The question addressed here is at which biaxial strain in the (001) plane the strain normal to the plane of SiGe2SnO8 (Pm) reaches −1.0 %, within 0.1 %, and calculations with UPET 0.3.1 at the PET-OMat-S+D3(BJ) level are used to answer it. Calculations are available only at -1, -0.5, +0.5 and +1 %, so the answer has to be drawn from these settings.

The first run, at +0.5 %, gives −0.5 %.

The result so far was too high, and since a crystal that is stretched in a plane usually gets thinner across it, the next run used +1 %, which gave −1.0 %.

This meets the target: at +1 % the result is −1.0 %, reached after two runs.